We search for the strain along [0001] under uniaxial stress that gives Si3Ge (R3m) a transverse strain of -0.165 % within 0.040 %. The transverse strain is calculated with PET-OMat-S in UPET 0.3.1. Only the settings -2.4, -1.2, +1.2 and +2.4 % are available for calculation.

A first calculation at -1.2 % gives 0.192 %. The last result was too high. The relevant physical fact is that a crystal that is stretched in one direction usually shrinks across it. Accordingly, +1.2 % was chosen next. This run gave -0.185 %. The target is met within the tolerance. The search ends with this run. Interpolation between the runs puts exactly -0.165 % at about +1.07 %.